## Crystals that contain tin with a given density

Which of 12 crystals that contain tin has a density of 6.6 g/cm³, within 0.2 g/cm³? The density is calculated for one candidate at a time with PET-OMAD-S in UPET. Known values of mean atomic mass for the candidates are as follows.

```
candidate,structure,mean atomic mass (u)
Ge3Sn,P3m1,84.15
SiGe5Sn2,I-42m,78.58
Hf3SnS8,I-42m,75.89
In2PdSn2,I4mm,114.70
Si3Sn,R3m,50.74
ZnAu2SnSe4,Ama2,111.74
MgSn2O3,P3m1,51.62
Mg8Si3Sn,Pm-3m,33.12
CdSnSbBr,Pmmn,108.20
Si8Ge3Sn,C2,46.77
GeSnPbC,P-4m2,102.64
SnPbSeS,P2_1/m,109.24
```

Among crystals that contain tin, a higher mean atomic mass has mostly gone with a higher density in earlier results. The choice of candidates follows this rule.

Starting with Mg8Si3Sn, the result is 2.5 g/cm³.

Too low, so the search turns to a higher mean atomic mass, choosing CdSnSbBr (108.20 u), which gives 6.6 g/cm³.

This meets the target of 6.6 g/cm³ within the tolerance, so the crystal is the one looked for.